Among 13 crystals that contain silicon, we seek one with a density of 9.536 g/cm³ within 0.200 g/cm³. The density is calculated for one candidate at a time with PBEsol in VASP. The following table gives the known mean atomic mass for all candidates.

```
candidate        structure  mean atomic mass (u)
SiSe2               rutile                  62.0
TiSi3C4               P3m1                  22.5
PdSi                  Pmmn                  67.3
PtSiC         half-Heusler                  78.4
Mg4WSiO8              P3m1                  31.2
NiPtRu2Si4              Pm                  71.0
CoPdPtSi3             P4mm                  74.1
ZrHf7Si8              Pmmm                  97.8
TiTaSi4               P2/c                  56.9
Hf2Nb2SiN5            Immm                  64.1
Li2HgSiTeSe3            Cm                  75.9
Co3SiSn3                Cm                  80.1
Si3Ge3SnC             Amm2                  54.1
```

Within crystals that contain silicon, a higher mean atomic mass has mostly been found together with a higher density in previous results, and this observation informs which candidate is examined next.

Calculation of the density of TiSi3C4, the first candidate, gives 3.408 g/cm³.

This result is too low, so a crystal with a higher mean atomic mass is chosen next: CoPdPtSi3, with a mean atomic mass of 74.1 u. It gives 9.621 g/cm³.

With this result, the desired crystal has been found after two runs in total.